We search 11 films with (11-20) faces for an electron affinity of 4.50 eV within 0.05 eV, calculating each candidate separately with LDA in GPAW. The crystal structures come from an earlier relaxation with PBE. The following table lists the band gap for each candidate, taken from earlier calculations.

| candidate | crystal structure | film | band gap (eV) |
|---|---|---|---|
| MgTe(11-20) | wurtzite | 11.5 Å | 2.437 |
| AlGaSbAs(11-20) | R3m | 10.6 Å | 0.531 |
| Ga2PN(11-20) | P3m1 | 3.6 Å | 2.200 |
| AlGaBiAs(11-20) | R3m | 10.8 Å | 0.200 |
| CaCN2(11-20) | R-3m | 9.3 Å | 2.741 |
| Ca2Zn2SeS3(11-20) | P3m1 | 8.3 Å | 2.239 |
| Pb2TeSe(11-20) | R-3m | 9.0 Å | 1.001 |
| GaAlP2(11-20) | P3m1 | 3.9 Å | 1.995 |
| In6BiSb3P2(11-20) | – | 7 Å, P at the surface | 0.367 |
| CdPbTeSe(11-20) | R3m | 6.5 Å | 1.554 |
| GaAlN2(11-20) | P3m1 | 6.3 Å | 2.171 |

The search draws on a trend from earlier results: films with (11-20) faces with a larger band gap mostly have a smaller electron affinity.

First, we calculate Ca2Zn2SeS3(11-20) and obtain 3.17 eV. To raise the value, the next candidate is Pb2TeSe(11-20), with a smaller band gap of 1.001 eV. It gives 3.88 eV. That is too low, so the next candidate has a smaller band gap: In6BiSb3P2(11-20), at 0.367 eV. It gives 4.67 eV. A straight line through the last two results puts the target at a band gap of about 0.503 eV. Among the remaining candidates, AlGaSbAs(11-20) comes nearest (0.531 eV), and it gives 4.54 eV. This crystal meets the target, and the search ends.